## Selection of a crystal from crystals that contain rhodium by its shear modulus

Which of 11 crystals that contain rhodium has a shear modulus of 37.2 GPa, within 3.0 GPa? The shear modulus is calculated for one candidate at a time, with PET-OMat-S in UPET 0.3.1.

For each candidate, the volume per atom had already been calculated. These values are collected in the table below.

```
candidate              volume per atom (Å³)
Al8CoPtRh4Ru2 (I4mm)                 13.443
Mg2FeNi4RhC2 (I4/mmm)                11.398
Al3AgPtRh (P4mm)                     14.954
Al3PtRhRu (P4mm)                     13.859
Al5Co3Rh2 (P-6m2)                    14.067
LiIn2Rh (Heusler)                    17.371
RhPb (NiAs type)                     21.268
NiRhRu (P3m1)                        13.032
Al5NiRh4 (P4/m)                      13.256
CuAg2Rh (P4/mmm)                     15.305
Co3Rh (Cu3Au type)                   11.874
```

The choice was guided by earlier results for crystals that contain rhodium, in which the shear modulus is mostly lower where the volume per atom is larger.

1. The first candidate is Al3PtRhRu, and its shear modulus comes out as 92.5 GPa.
2. With the result too high, LiIn2Rh is taken next, as its volume per atom of 17.371 Å³ is larger. It gives 31.1 GPa.
3. With the result too low, Al3AgPtRh is taken next, as its volume per atom of 14.954 Å³ is smaller. It gives 34.2 GPa.

The target of 37.2 GPa is matched within the tolerance by this crystal, and the search was closed after three runs.